Which of 12 crystals of three elements has an effective electron mass of 0.43 mₑ, to within 0.04 mₑ? To answer this, the effective electron mass is calculated for individual candidates in turn, using SCAN in VASP.

The table below lists the minimum direct gap of each candidate, as known from earlier calculations.

| candidate | minimum direct gap (eV) |
|---|---|
| KSnAs (P6_3mc) | 0.6 |
| In2AsP (Pmn2_1) | 0.4 |
| CsClO3 (R3m) | 5.9 |
| MgSb2O6 (P-42_1m) | 0.7 |
| CsGeBr3 (cubic perovskite) | 0.6 |
| LaScO3 (P3m1) | 4.2 |
| In2BN3 (P3m1) | 0.5 |
| Sc2CdS4 (spinel) | 1.3 |
| Cd4Te3Se (P3m1) | 0.7 |
| TiNiGe (half-Heusler) | 1.6 |
| Al3Sb2As (I-4m2) | 1.2 |
| HfSn3O8 (P-42m) | 2.4 |

The selection relies on a trend seen in earlier results for crystals of three elements: those with a larger minimum direct gap mostly have a larger effective electron mass.

For KSnAs, the first candidate, the calculated effective electron mass is 0.10 mₑ.

To raise the result, the next crystal has a larger minimum direct gap: TiNiGe, at 1.6 eV. Its calculation gives 0.85 mₑ.

A straight line through the last two results puts the target at a minimum direct gap of about 1.0 eV. Of the remaining candidates, Al3Sb2As comes nearest (1.2 eV), and it gives 0.17 mₑ.

The linear estimate based on the last two results corresponds to a minimum direct gap of approximately 1.4 eV. The next candidate is therefore Sc2CdS4, with 1.3 eV, which gives 0.29 mₑ.

Outcome: the target of 0.43 mₑ was not reached. Taken together with the guiding rule, the results so far place the wanted minimum direct gap between 1.3 eV and 1.6 eV. No candidate not yet tried has a value in that interval, and the search has accordingly been stopped. The closest value obtained was 0.29 mₑ, for Sc2CdS4.